### Solution: choosing among crystals of space group Cm by band gap

Here the candidates are 10 crystals of space group Cm, and the target is a band gap of 3.55 eV within 0.10 eV. We compute it with LAK in VASP 6.6.1 for one crystal at a time. We did not relax the structures again, since they had already been relaxed with PBEsol. The following table gives the known mean atomic mass of each candidate.

| candidate | mean atomic mass (u) |
|---|---|
| TiTa2Nb3N6 | 64.4 |
| K4AgAuSbAs | 82.2 |
| Nb3AsP2 | 69.3 |
| Sc3AlGa2N6 | 32.1 |
| Tl2Ge2I3Br3 | 117.4 |
| Cs4LiV2AgO8 | 54.8 |
| K2IBrO6 | 38.1 |
| Al2GaInP4 | 45.3 |
| Sc2TiSiO7 | 25.3 |
| Ge4PbTe3Se2 | 103.8 |

Among crystals of space group Cm, a higher mean atomic mass has so far mostly gone with a smaller band gap. This guides the choice of the next candidate.

1. Our first candidate, Al2GaInP4, gives 2.19 eV.
2. The result is below target, so Sc2TiSiO7, with a lower mean atomic mass of 25.3 u, is next. It gives 4.78 eV.
3. A straight line through the last two results puts the target at a mean atomic mass of about 34.8 u. Of the crystals left, Sc3AlGa2N6 comes nearest (32.1 u), and it gives 3.53 eV.

We have found the crystal we were looking for, after three runs.